Choice of pressure for a target minimum direct gap of BaTi2PbO6 (Amm2)

For BaTi2PbO6 (Amm2), the pressure giving a minimum direct gap of 2.17 eV (within 0.02 eV) is determined by PBEsol calculations in VASP. Calculations are available only at 0, 3, 6 and 9 GPa.

Starting at 0 GPa, the result is 2.43 eV. With the value of the first run too high at the extreme setting, the search can proceed in one direction only. It continues with 3 GPa, giving 2.28 eV. A straight line through the two latest results meets the target near 5.2 GPa, so 6 GPa is run next. It gives 2.16 eV. This satisfies the target within tolerance, and the search ends.